Which of 10 crystals of space group P3m1 has a maximum zone-centre phonon frequency without LO shift of 316.57 cm⁻¹, within 30.00 cm⁻¹? To answer this, we run PET-MAD-S 1.6 calculations in UPET 0.3.1, one candidate at a time. The following table gives the mean atomic mass for each candidate, which is known before the search.

```json
[
  {"candidate": "Si11Ge", "mean atomic mass (u)": 31.8},
  {"candidate": "ZnCd2SeS2", "mean atomic mass (u)": 72.2},
  {"candidate": "AlIn4BN6", "mean atomic mass (u)": 48.4},
  {"candidate": "Si11Sn", "mean atomic mass (u)": 35.6},
  {"candidate": "ScBN2", "mean atomic mass (u)": 20.9},
  {"candidate": "GaB2SbAs2", "mean atomic mass (u)": 60.5},
  {"candidate": "CdZnS2", "mean atomic mass (u)": 60.5},
  {"candidate": "SiGe5", "mean atomic mass (u)": 65.2},
  {"candidate": "Zr2MoCN2", "mean atomic mass (u)": 53.1},
  {"candidate": "MgHgSe2", "mean atomic mass (u)": 95.7}
]
```

To choose the next candidate, I rely on earlier results for crystals of space group P3m1: those with a higher mean atomic mass mostly have a lower maximum zone-centre phonon frequency without LO shift. We start with AlIn4BN6, whose maximum zone-centre phonon frequency without LO shift comes out at 1199.14 cm⁻¹. Since the last value is too high, the next candidate is ZnCd2SeS2, with a higher mean atomic mass of 72.2 u. We obtain 304.94 cm⁻¹. That is close enough to 316.57 cm⁻¹, and the search ends with this crystal.